Using GPAW and PBE, we look for the biaxial strain in its plane at which the calculated minimum direct gap of Hf2TiSe3S3 (single layer) equals 0.779 eV, allowing a deviation of 0.004 eV. The calculations in this exercise can only be run at the following settings: 0, +1, +2 and +3 %.

Our first run is at +2 %, and it comes out at 0.809 eV.

That is above the target, but one point is not enough to know in which direction to move. A second run at +1 % gives 0.781 eV. That is close enough to the target of 0.779 eV, and the search stops after two runs.